For ZrMoN2 (P-6m2), the thickness of a film with (11-20) faces is varied until the surface energy reaches 2.475 J/m², within 0.009 J/m². Each value comes from PBEsol in Quantum ESPRESSO 7.5. Only the settings 4.4, 5.9, 7.3 and 8.8 Å are available for runs.

A first run at 5.9 Å yields 2.380 J/m².

This falls short of the target. A run at 8.8 Å is needed to see which way to go, and it yields 2.299 J/m².

That moved away from the target. We turn around and run at 4.4 Å, which gives 2.480 J/m².

The result lies within the tolerance, and the search ends after three runs.

The following table gives every run from this page in the order it was made.

| thickness (Å) | surface energy (J/m²) |
|---|---|
| 5.9 | 2.380 |
| 8.8 | 2.299 |
| 4.4 | 2.480 |